Using r2SCAN in the unnamed plane-wave code, runs at several settings of share of Ge replaced by Si are made until the lattice parameter b of Ge4Sn (C2/m) lies within 0.010 Å of 4.036 Å. At settings other than 0, 12.5, 50, 87.5 and 100 %, no runs are possible.

At 100 %, the first run gives 3.997 Å. Result of the first run: too low, at an extreme setting. That leaves the settings on one side only. Next: 87.5 %, which gives 4.012 Å. From the last two runs, a linear estimate gives about 67 %. Of the settings available, 50 % is nearest: 4.062 Å. The target of 4.036 Å lies between the results for 50 % and 87.5 %, which are neighbouring settings, but neither result is within the tolerance. The closest is 87.5 %, with 4.012 Å. A straight line between the two results reaches the target at about 70 %.